We search 9 crystals of space group R3m that contain germanium for a Young's modulus of 109.8 GPa, within 3.0 GPa, calculating one candidate at a time with PBE in CP2K.

From earlier calculations, the formation energy of each candidate is already known, and the values are listed below.

```
candidate,formation energy (eV/atom)
Hf2GeSn,0.077
GeSnPb2,0.217
SiGe9,0.012
Ge3C,0.561
MgGeN2,-0.291
Si3Ge3Sn4,0.150
SiGePb2,0.339
GePb2C,0.991
SiGe7Sn2,0.065
```

To decide which candidate to try, we rely on earlier results for crystals of space group R3m that contain germanium, in which those with a higher formation energy mostly have a lower Young's modulus.

The first candidate is Si3Ge3Sn4, whose Young's modulus comes out at 77.7 GPa. That is too low, so the next candidate should have a lower formation energy: SiGe9, with 0.012 eV/atom, which gives 107.9 GPa. The search is thus finished after two runs, since this crystal is the one we set out to find.